Question: at which biaxial strain in the (001) plane does the maximum zone-centre phonon frequency without LO shift of ZrHfO4 (P-4m2) reach 646.03 cm⁻¹, within 0.70 cm⁻¹? I answer it with PBEsol calculations in VASP. I can only run the calculations at 0, +0.5, +1 and +1.5 %.

Starting point: 0 %, giving 655.96 cm⁻¹. Result of the first run too high, and that run used the extreme setting at its end of the range. So I can only move one way. +0.5 % gives 649.19 cm⁻¹. The step went the right way but fell short. At +1.5 %, further on, I get 642.43 cm⁻¹. From a straight line through the last two runs the target should lie at about +0.97 %. At +1 %, the closest I can use, I get 645.74 cm⁻¹. The result matches the target of 646.03 cm⁻¹ closely enough, so I end the search.